Which of 10 crystals that contain copper has a Fermi velocity of 12.05 ×10⁵ m/s, within 0.10 ×10⁵ m/s? The Fermi velocity is calculated with PBEsol in GPAW 26.7.0, one candidate at a time.

Earlier calculations already give the volume per atom of each candidate. The table below lists them.

```
candidate         volume per atom (Å³)
CuPbS2 (P4/mmm)                 19.747
CuBi (rock salt)                21.063
CoCu (P4/nmm)                   10.957
CoCuRu2 (Pmm2)                  12.281
Al2CuRh (P3m1)                  14.018
ScTiCu2 (Pmm2)                  15.182
Cu2PtW (P4/mmm)                 13.620
Co3Cu (P-6m2)                   10.684
CuPtIr (P3m1)                   13.663
ZnCuSe2 (R3m)                   21.037
```

Among crystals that contain copper, a larger volume per atom usually goes with a higher Fermi velocity. The search uses this as a guide.

1. Starting with ZnCuSe2, we get 4.58 ×10⁵ m/s.
2. The result is too low. The next pick is CuBi, with a larger volume per atom of 21.063 Å³. It returns 12.03 ×10⁵ m/s.

This crystal is the one the search was looking for.